## Sheets that contain bromine: finding a crystal by its minimum direct gap

Among 8 sheets that contain bromine, find one with a minimum direct gap of 2.638 eV to within 0.070 eV. Each candidate needs its own PBE+D3(BJ) calculation in the unnamed code. Earlier calculations give the mean nearest-neighbour distance of each candidate. They are listed below.

```
candidate	form	mean nearest-neighbour distance (Å)
NaLiNb2Br12	2 layers	2.55
CaCdBr4	3 layers	2.82
In2Bi2As3Br3	single layer	2.73
Bi2I5Br	single layer	3.02
Nb2SeS3Br4	2 layers	2.43
Sc2Br3F3	2 layers	2.28
CdBr2	parallel, Br over a deeper Br	2.80
IrBr3	2 layers	2.50
```

Among sheets that contain bromine, a larger mean nearest-neighbour distance mostly goes with a larger minimum direct gap. We use this to choose the next candidate.

The first candidate is In2Bi2As3Br3. Its minimum direct gap comes out at 0.764 eV.

Too low. The next candidate should have a larger mean nearest-neighbour distance. We take Bi2I5Br (3.02 Å), which gives 2.646 eV.

That is the crystal we wanted. It took two runs.